**Tuning the mean nearest-neighbour distance of MgC2 (P4_2/mnm) by share of Mg replaced by Ca**

We seek the share of Mg replaced by Ca for which the mean nearest-neighbour distance of MgC2 (P4_2/mnm) equals 1.5963 Å within 0.0050 Å. The calculations are done with r2SCAN using the unnamed plane-wave code. Runs were possible only at the settings 0, 25, 50, 75 and 100 %.

We begin at 75 %. The result is 1.6406 Å. This is too high. One run does not show which direction to go, so a second run is made at 100 %. It gives 1.6615 Å. Fitting a straight line to the last two runs points to about 22 %. We take 25 % as the nearest option. The result is 1.5861 Å. The runs at 25 % and 75 % lie on opposite sides of the target. The next setting, 50 %, lies between them. It yields 1.6095 Å. Neither 25 % nor 50 % gives a result within the tolerance. Their results lie on opposite sides of the target of 1.5963 Å. The closest value is 1.5861 Å, from 25 %. Linear interpolation between them gives approximately 36 %.